Which of the sheets that contain bismuth has the wanted ionisation energy?

Our goal is an ionisation energy of 5.53 eV, within 0.04 eV, among 11 sheets that contain bismuth. We compute the ionisation energy of one candidate after another with r2SCAN in VASP. PBE supplies the relaxed structures on which these calculations rest. The next table collects the band gap for each candidate, as found in earlier calculations.

| candidate | band gap (eV) |
|---|---|
| GaBiTe2Se | 1.2 |
| Bi2Se3 | 1.2 |
| Bi2Sb2Te3SeS2 | 0.9 |
| InGeBiSe4 | 0.9 |
| BiSbI6 | 2.6 |
| BiSb3Te2Se4 | 1.1 |
| Bi2Te3 | 1.3 |
| LaBiS2O | 1.2 |
| Bi4TeS5 | 1.3 |
| Bi2S3 | 1.4 |
| LaBiSe2O | 1.1 |

Among sheets that contain bismuth, a larger band gap mostly goes with a higher ionisation energy, according to earlier results. This guides our next pick.

We begin the search with BiSb3Te2Se4 and obtain 5.80 eV. We need a lower value, so we choose Bi2Sb2Te3SeS2, with a smaller band gap of 0.9 eV. Its result is 5.55 eV. The result lies within the tolerance of the target, which makes this the crystal we seek.